To find the share of Si replaced by Hf at which Si3GeO8 (C2/m) has a lattice parameter b of 6.130 Å (within 0.040 Å), I ran a series of SevenNet-0 calculations with SevenNet. The calculations can only be done at 0, 33.3, 66.7 and 100 %, not at values in between.

The first run, at 33.3 %, gives 5.855 Å. That is too low, and since a single run does not show which way to go, a second run was made at 100 %, giving 6.332 Å. A straight line through the last two runs reaches the target at about 72 %. The nearest available setting is 66.7 %, which gives 6.117 Å. That meets the target within the tolerance, so we can stop here.